Of 12 crystals of three elements, one is sought whose Young's modulus is 214 GPa, within 8 GPa. Runs use PET-OMat-S in UPET 0.3.1, one candidate after another.

Earlier calculations give the mean nearest-neighbour distance of each candidate, as listed below.

| candidate | structure | mean nearest-neighbour distance (Å) |
|---|---|---|
| AlCoCu2 | R-3m | 2.55 |
| ZrRuSb | P31m | 2.71 |
| Ti2SiC | R-3m | 2.27 |
| In5AsP4 | R3m | 2.59 |
| Cr4AlGa | P4/nmm | 2.48 |
| TaCrN2 | P-6 | 1.99 |
| Pt4GeS5 | R-3m | 2.53 |
| V2Ni9W | R3m | 2.50 |
| Co2IrSn3 | Cmmm | 2.66 |
| Al3Sb2P | Imm2 | 2.49 |
| WMo3N4 | C2/m | 2.18 |
| Li5InP | P4/mmm | 2.61 |

In earlier results for crystals of three elements, the Young's modulus was mostly lower where the mean nearest-neighbour distance was larger. This rule, limited to crystals of three elements, informs the selection. The first candidate is AlCoCu2, with a Young's modulus of 126 GPa. Too low. The next candidate should have a smaller mean nearest-neighbour distance, so Cr4AlGa (2.48 Å) is tried. It gives 211 GPa. This is the crystal that was looked for, so the search ends here.